Target: a band gap of 1.812 eV, within 0.100 eV, among 12 crystals that contain lead. Candidates are run one by one with HSEsol in VASP 6.6.1. Structural relaxation used a different method, PBE.

Already available for all candidates is the mean atomic mass:

```
candidate           mean atomic mass (u)
SnPb3O (Pm-3m)                       151
BaTi2PbO6 (Pmm2)                      54
BaSr2PbO (P4/mmm)                    107
ScPb2SbO6 (Fm-3m)                     68
HfTiPb2O6 (Pmm2)                      74
PbZrO3 (Amm2)                         69
Si2PbN4 (Cc)                          46
CdPbTeSe (P3m1)                      132
GePb2O6 (C222)                        65
Ba2ZrPbO6 (P4/mmm)                    67
Sr2TiPbO6 (Amm2)                      53
ScTaPb2S6 (C2/m)                      83
```

The choice is guided by earlier results for crystals that contain lead: where the mean atomic mass is higher, the band gap is mostly smaller.

For BaTi2PbO6, the first candidate, the result is 3.524 eV.

Too high, so next is ScTaPb2S6, with its higher mean atomic mass (83 u). It comes out at 1.199 eV.

The last two results, on a straight line, call for a mean atomic mass near 75 u. HfTiPb2O6 comes closest with 74 u and gives 3.382 eV.

Outcome: no match. The results and the search rule set a window for mean atomic mass from 74 u to 83 u. No untried candidate lies in the window. The closest result was 1.199 eV, for ScTaPb2S6.